Question: at which pressure does the density of Si2N2O (Cmc2_1) reach 3.010 g/cm³, within 0.020 g/cm³? Answered with SCAN calculations in VASP. Runs are limited to 0, 4, 8 and 16 GPa.

Run 1 at 0 GPa yields 2.817 g/cm³.

So far the result is too low. Because pressure raises the density, the search moves to 8 GPa. The result there is 3.010 g/cm³.

This meets the target within the tolerance, and no further runs are needed.